### Target elastic constant C13 of ScAlN2 (R-3m): scan in biaxial strain in the (0001) plane

Target: elastic constant C13 of ScAlN2 (R-3m) equal to 100.2 GPa (tolerance 0.9 GPa). Varied: biaxial strain in the (0001) plane. Method: PBEsol, Quantum ESPRESSO. The data set contains runs at -2.4, -1.6, -0.8 and 0 % and at no other settings.

At 0 %, the first calculation yields 94.7 GPa. The search started at an end of the setting range. That run gave a value below the target, so the remaining candidates all lie on one side of it. −0.8 % is next and gives 100.5 GPa. This value meets the target within the tolerance, and the search is finished after two runs. An exact value of 100.2 GPa corresponds, by interpolation, to about −0.759 %.